Using PET-OMat-S in UPET 0.3.1, we calculate the maximum zone-centre phonon frequency without LO shift of 11 crystals of space group P3m1 one by one until we find a maximum zone-centre phonon frequency without LO shift of 284.86 cm⁻¹ within 10.00 cm⁻¹.

Earlier calculations give the mean nearest-neighbour distance of each candidate, as listed in the table below.

```
candidate,mean nearest-neighbour distance (Å)
Pd2Ir2SiGe,2.4799
ZrNb2CN2,2.2427
AlNiCu,2.4801
TiNbRuN3,2.0993
MgSiAs2,2.4094
HfSnC2,2.1862
Co7Pd3,2.5097
Si3GeSn2,2.4993
InAu2As2P,2.5101
Ge15Pb,2.5206
Mn4Hg2SeS5,2.4789
```

Among crystals of space group P3m1, a larger mean nearest-neighbour distance has so far mostly gone with a lower maximum zone-centre phonon frequency without LO shift. This guides the choice of the next candidate.

We start with Pd2Ir2SiGe and obtain 333.72 cm⁻¹. The value exceeds the target. Next is Ge15Pb, with a larger mean nearest-neighbour distance, namely 2.5206 Å. The calculation gives 269.43 cm⁻¹. The linear estimate through the last two points is a mean nearest-neighbour distance of about 2.5108 Å. We calculate InAu2As2P, whose mean nearest-neighbour distance of 2.5101 Å is closest, and get 267.31 cm⁻¹. Against the expected trend, InAu2As2P takes us further from the target. The mean nearest-neighbour distance alone does not decide the outcome, and we go on. As the value falls short of the target, the next candidate is chosen with a smaller mean nearest-neighbour distance. This is Si3GeSn2 (2.4993 Å), which yields 438.09 cm⁻¹. That is too high, so the next candidate has a larger mean nearest-neighbour distance: Co7Pd3, with 2.5097 Å. It gives 287.23 cm⁻¹. This is the crystal that meets the target of 284.86 cm⁻¹, so the search is complete.